# Biaxial strain in the (010) plane as a control on the volume per atom of MgHfSi2O7 (C2)

At which biaxial strain in the (010) plane would the volume per atom of MgHfSi2O7 (C2) come to 11.06 Å³, within 0.03 Å³? We answered this with r2SCAN+D3(BJ)-ATM runs in the unnamed code. The available runs covered -2.4, -1.2, 0, +1.2 and +2.4 % and no other settings.

Starting at +1.2 %, we obtained 11.51 Å³.

Because stretching a crystal usually gives it more volume, and the value so far was too high, we moved to 0 %. It gave 11.36 Å³.

Following a straight line through the previous two runs to about -2.4 %, we ran at the nearest setting, -2.4 %, and obtained 11.07 Å³.

This was within the tolerance, and the search ended after three runs.

The table below lists all runs described above, in the order in which they were made.

| strain (%) | volume per atom (Å³) |
|---|---|
| 1.2 | 11.51 |
| 0 | 11.36 |
| -2.4 | 11.07 |